A crystal with a target minimum direct gap among crystals that contain bismuth

Among 11 crystals that contain bismuth, a crystal with a minimum direct gap of 2.13 eV is sought, with a tolerance of 0.07 eV. Each candidate is calculated in turn, using r2SCAN+rVV10 in VASP. The geometries used here come from an earlier relaxation with PBE+D3(BJ). The mean atomic mass of each candidate is already known and listed below.

```
candidate	structure	mean atomic mass (u)
Bi2Sb2Te2Se3S	Pm	119
CuBiI2Br2	P2/m	114
Y2Bi2Te3Se3	Cm	122
Bi4Te3Se2S	Pm	141
BiSCl	Pnma	92
BiSBr	Pnma	107
ScBiO3	Pmm2	60
BiSI	Pnma	123
Nb2PbBi2O9	I4/mmm	68
Bi2Sb2Te3Se3	Pm	128
BiSb3Te2Se4	Pm	115
```

The choice of candidates rests on earlier results for crystals that contain bismuth. In these, the minimum direct gap is mostly smaller where the mean atomic mass is higher.

Nb2PbBi2O9 is calculated first. The result is 2.52 eV. The result is above the target. The next candidate, BiSCl, has a higher mean atomic mass of 92 u and gives 2.16 eV. This crystal is therefore the one that was sought.